Among 11 crystals of space group C2/m, one with a density of 10.4 g/cm³, within 0.6 g/cm³, is sought. Calculations with PBE in the unnamed code are run one candidate at a time.

The mean atomic mass is known for all candidates. It is listed below.

| candidate | mean atomic mass (u) |
|---|---|
| Ta3Mo | 160 |
| RuWO4 | 58 |
| SiGe3O8 | 31 |
| Au | 197 |
| Ag | 108 |
| Os | 190 |
| Si4Se3 | 50 |
| B | 11 |
| Na | 23 |
| SiC4 | 15 |
| WF3 | 60 |

For crystals of space group C2/m, earlier results link the mean atomic mass and the density. A higher mean atomic mass mostly means a higher density. The choice of candidates follows this rule. We start with Au, which gives 18.1 g/cm³. The result is above the target. The next choice is Ag, with a lower mean atomic mass of 108 u. It gives 10.1 g/cm³. The value fits the target within the tolerance. The search ends after two runs.